To find the biaxial strain in the (001) plane at which C (diamond) had a density of 3.544 g/cm³, within 0.010 g/cm³, a series of PBE calculations was run in CP2K 2026.2. Only the settings -1.6, -0.8, 0, +0.8 and +1.6 % were available for the runs.

Starting at -1.6 %, the first result was 3.593 g/cm³. Because stretching a crystal usually lowers its density, and the value obtained so far was too high, the appropriate next setting was -0.8 %. It gave 3.542 g/cm³.

That value was close enough to 3.544 g/cm³, and no further runs were made. In total the search took two runs. Interpolation between the runs put the setting for exactly 3.544 g/cm³ at about -0.831 %.